# A target Debye temperature among crystals of three elements

The search covers 14 crystals of three elements. Target: a Debye temperature of 586.5 K, within 20.0 K. Each candidate is calculated in turn, with PET-OMat-S in UPET. The mean nearest-neighbour distance of every candidate is known from earlier calculations. It is listed below.

| candidate | mean nearest-neighbour distance (Å) |
|---|---|
| AlBP2 (P3m1) | 2.0938 |
| HfTi6C7 (R-3m) | 2.1878 |
| Fe2Ni3Pd3 (Pm) | 2.5436 |
| TaCrP2 (Imm2) | 2.4124 |
| MgHfSe3 (R-3) | 2.6632 |
| Cr4AlN3 (P6_3/mmc) | 2.0877 |
| Li2GdIn (Heusler) | 2.9958 |
| MnCoP2 (Pmn2_1) | 2.2334 |
| In4NiCu (P4/mmm) | 2.7097 |
| Al3Bi2As (P3m1) | 2.6336 |
| RuWN (P4/nmm) | 2.3024 |
| NiPdSi2 (Pmn2_1) | 2.3559 |
| Cs2SiF6 (Fm-3m) | 2.0629 |
| Mg3BeO4 (I-42m) | 1.8146 |

The choice is guided by earlier results for crystals of three elements. There, a larger mean nearest-neighbour distance usually means a lower Debye temperature. First up: MgHfSe3, with a calculated Debye temperature of 235.6 K. That is too low. The next candidate has a smaller mean nearest-neighbour distance: AlBP2, at 2.0938 Å. It gives 702.3 K. Linear estimate for the mean nearest-neighbour distance: about 2.2351 Å. Nearest remaining candidate: MnCoP2, at 2.2334 Å. Result: 599.7 K. This is the crystal that was looked for. The search took three runs.